The goal is a mean nearest-neighbour distance of 3.04 Å for Cs3LuBr6 (Fm-3m), within 0.01 Å. We change the pressure and calculate the mean nearest-neighbour distance with PBEsol, using VASP. You can run the calculation at 0, 0.5, 1 and 1.5 GPa, but at no other setting.

The first run is at 1.5 GPa. It gives 3.02 Å. The current value is too low. Because pressure usually brings the atoms closer together, the next setting is 0.5 GPa. This run gives 3.06 Å. From the last two runs, a straight line points to about 1.00 GPa. We use 1 GPa, the nearest available setting. The result is 3.04 Å. That meets the target of 3.04 Å. No more runs are needed.